Adjusting share of As replaced by Sb to obtain a given mean nearest-neighbour distance for Al4GaAs3P2 (Imm2)

Aim: the share of As replaced by Sb that brings the mean nearest-neighbour distance of Al4GaAs3P2 (Imm2) to 2.4638 Å, within 0.0050 Å. Method: HSE06 in VASP. My calculations are restricted to the settings 0, 16.7, 66.7, 83.3 and 100 %, so I cannot evaluate any value in between.

I start at 83.3 %. The result is 2.4790 Å.

The value is above the target, and one run does not show the direction. A second run at 100 % gives 2.5119 Å.

The last step went the wrong way, so I go to 66.7 %, on the other side. It gives 2.4647 Å.

With this the target is met, and I close the search after three runs.